### Screening aluminium vacancies for a given defect formation energy

Using SevenNet with SevenNet-0, we calculate the defect formation energy of one candidate at a time until one of the 12 aluminium vacancies comes within 0.4 eV of 11.1 eV.

The table below lists the outward shift of the neighbours of each candidate, taken from earlier calculations.

| candidate | crystal structure | defect | mean outward shift of neighbours (Å) |
|---|---|---|---|
| GaAlP2 | I-42d | Al vacancy, cell of 31 atoms | -0.275 |
| ZrHfAl4C5 | R3m | Al vacancy (site 2 of 4), cell of 32 atoms | 0.141 |
| CsAlO2 | Fd-3m | Al vacancy, cell of 31 atoms | 0.148 |
| YScAlN3 | P3m1 | Al vacancy, cell of 23 atoms | 0.153 |
| Ti4AlAsC2 | P-6m2 | Al vacancy, cell of 31 atoms | 0.005 |
| Y2ScAlN4 | P2/m | Al vacancy, cell of 31 atoms | 0.229 |
| AlGa4As5 | I-4 | Al vacancy, cell of 39 atoms | -0.269 |
| ScAlN2 | R3m | Al vacancy, cell of 27 atoms | 0.396 |
| Al3GaP4 | Cm | Al vacancy (site 1 of 3), cell of 31 atoms | -0.256 |
| ZnAl2Se4 | I-4 | Al vacancy (site 1 of 2), cell of 34 atoms | -0.301 |
| Al3In2P5 | R3m | Al vacancy (site 1 of 3), cell of 29 atoms | -0.653 |
| Al3AsP2 | P3m1 | Al vacancy (next to 4 P), cell of 23 atoms | -0.236 |

The search is guided by a trend seen in earlier results for aluminium vacancies, where a larger outward shift of the neighbours mostly goes with a higher defect formation energy. The search starts at the Al vacancy in CsAlO2, and the defect formation energy we obtain is 12.3 eV. That is too high, so we turn to a crystal with a smaller outward shift of the neighbours: the Al vacancy in Ti4AlAsC2, with 0.005 Å. It gives 2.2 eV. From the last two results, a straight line suggests an outward shift of the neighbours of roughly 0.131 Å. Among the candidates still open, the Al vacancy in ZrHfAl4C5 is closest with 0.141 Å. It gives 4.6 eV. After three runs, the search ends without a match. The results so far, together with the rule that guided the search, place the wanted crystal at an outward shift of the neighbours between 0.141 Å and 0.148 Å, but none of the untried candidates falls in that range. The closest result was that of the Al vacancy in CsAlO2, at 12.3 eV.